## Which biaxial strain in the (001) plane gives MgZn2Te2Se (Imm2) the density we want?

Here the task is to tune the biaxial strain in the (001) plane until the density of MgZn2Te2Se (Imm2) is 4.94 g/cm³, within 0.01 g/cm³. The runs are done with PET-OMat-S+D3(BJ) in UPET. The settings you can choose from are -2.4, -1.6, -0.8 and 0 %, and nothing in between can be run.

The first run, at 0 %, gives 4.91 g/cm³. So far the value is too low. Since stretching a crystal usually lowers its density, the next run uses -0.8 %, which gives 4.94 g/cm³. The run at -0.8 % gives 4.94 g/cm³ and so meets the target. We needed two runs to get here.